At what strain along [010] under uniaxial stress does the volume per atom of MnFe2Pd4Pt5 (Pmm2) reach 14.328 Å³ within 0.006 Å³? Runs with PBEsol in VASP settle this. Calculations are available only at -1, 0, +1 and +2 %, so the answer must be chosen from these settings.

The first run, at 0 %, gives 14.249 Å³.

The value so far is too low. Since stretching a crystal usually gives it more volume, the next run uses +1 %, which gives 14.288 Å³.

A linear estimate places the target at about +2.0 %. At +2 %, the nearest available setting, the result is 14.329 Å³.

This meets the target of 14.328 Å³ within the tolerance, and no further runs are needed.